The aim is to find, among 11 crystals that contain gallium, one whose band gap equals 3.788 eV within 0.100 eV. Candidates are calculated one at a time with r2SCAN+rVV10, using the unnamed plane-wave code. Values of volume per atom for all candidates, known from earlier calculations, are collected in the table below.

| candidate | structure | volume per atom (Å³) |
|---|---|---|
| GaS | P6_3mc | 21.56 |
| Ba5SrGaBiO2 | Pmm2 | 30.90 |
| VGa3O7 | R3m | 11.77 |
| V3Ga3N8 | P-6 | 12.81 |
| ScAlGa2O6 | P1 | 10.69 |
| GaNiPdAs | Pmn2_1 | 14.72 |
| AlGaIn3P5 | Cm | 23.24 |
| Ga3InTeSe3 | P3m1 | 27.21 |
| GaAlN2 | P3m1 | 10.84 |
| Ga3AlN4 | R-3m | 9.04 |
| GaSe | P6_3mc | 24.56 |

Earlier results for crystals that contain gallium link a larger volume per atom to a smaller band gap in most cases, and the candidates are chosen accordingly.

For AlGaIn3P5, the first candidate, the band gap comes out as 1.627 eV. This is below the target, so a crystal with a smaller volume per atom is next: VGa3O7, with 11.77 Å³. It gives 3.715 eV. This matches the target of 3.788 eV, so the search ends with this crystal.